### Search among films that contain selenium for a target ionisation energy

Candidates: 10 films that contain selenium. Wanted: an ionisation energy of 5.473 eV, allowing 0.050 eV. Each is calculated in turn with PBE in Quantum ESPRESSO.

Mean nearest-neighbour distance for each candidate, from earlier calculations:

```
candidate         crystal structure    film  mean nearest-neighbour distance (Å)
Bi2SeO2(101)                 I4/mmm   3.7 Å                                 2.30
LaSbSe2O(100)                P4/nmm   4.1 Å                                 2.47
Pb6SeS5(110)                   P2/m  11.1 Å                                 2.79
Zn2Cd3Se3S2(010)                 Cm   4.2 Å                                 2.39
Pb4SeS3(10-10)                 R-3m   6.2 Å                                 2.74
AlInSe3(10-10)                  R32   3.9 Å                                 2.51
CdSe(110)               zinc blende   8.8 Å                                 2.63
Pb3SeS2(100)                   C2/m   6.4 Å                                 2.74
CaSe(110)                 rock salt   4.2 Å                                 2.79
NaBiSeS(11-20)                  R3m   8.3 Å                                 2.67
```

For films that contain selenium, a larger mean nearest-neighbour distance has mostly gone with a lower ionisation energy in earlier results. This guides the choice here.

For Pb6SeS5(110), taken first, the calculated ionisation energy is 4.873 eV.

Since the last result is too low, tried CdSe(110) (a smaller mean nearest-neighbour distance, 2.63 Å) and got 5.719 eV.

From a linear estimate the target should lie at a mean nearest-neighbour distance of about 2.68 Å. The nearest candidate still untried is NaBiSeS(11-20), at 2.67 Å, which gives 4.875 eV.

Stopping the search here. Judging by the results and the rule behind the search, the wanted mean nearest-neighbour distance should lie between 2.63 Å and 2.67 Å, and there is no untried candidate in that range. Closest so far is CdSe(110) at 5.719 eV, against a target of 5.473 eV.